We ask at which biaxial strain in the (0001) plane the band gap of GaAlN2 (P3m1) reaches 2.913 eV, within 0.006 eV, and answer this with PW91 calculations in FLEUR. Structural relaxation was carried out separately, with PBEsol, ahead of these calculations. Runs are available at -1, -0.5, 0, +0.5 and +1 % and at no other settings.

Beginning at 0 %, we find 2.884 eV. This is too low, and a single run does not tell us which way to go, so we made a second run at -1 %. It gives 2.929 eV.

Following a straight line through the two most recent runs, we expect the target around -0.64 %. At -0.5 %, the nearest available setting, we obtain 2.909 eV. This is close enough to 2.913 eV to satisfy the tolerance, and the search stops at this point.

We list the complete sequence of runs below, from first to last.

| strain (%) | band gap (eV) |
|---|---|
| 0 | 2.884 |
| -1 | 2.929 |
| -0.5 | 2.909 |